Which of 9 crystals of space group Pm that contain tellurium has a volume per atom of 28.656 Å³, within 0.300 Å³? The volume per atom is calculated for one candidate at a time with PBEsol in VASP. For every candidate, the mean atomic mass is already known. It is listed in the table below.

```
candidate,mean atomic mass (u)
Mg3ZnCdTe5,88.9
GePbTe2,133.8
Zn6WTeN8,51.0
Sn6Te2Se3S,103.0
GeSnTe2,111.6
Sn4TeSeS2,93.2
Pb4TeSeS2,137.4
SbAsTe2S,96.8
Ge4TeSeS2,70.2
```

Earlier results for crystals of space group Pm that contain tellurium show that those with a higher mean atomic mass mostly have a larger volume per atom. This rule guides the choice of the next candidate.

The first calculation is for Zn6WTeN8 and gives 12.312 Å³.

This is too low, so the next candidate should have a higher mean atomic mass. We take GePbTe2, whose mean atomic mass is 133.8 u. It gives 30.867 Å³.

The value exceeds the target, so a crystal with a lower mean atomic mass comes next. For GeSnTe2, with 111.6 u, the result is 28.738 Å³.

This matches the target of 28.656 Å³ within the tolerance, so this crystal is the one we are looking for.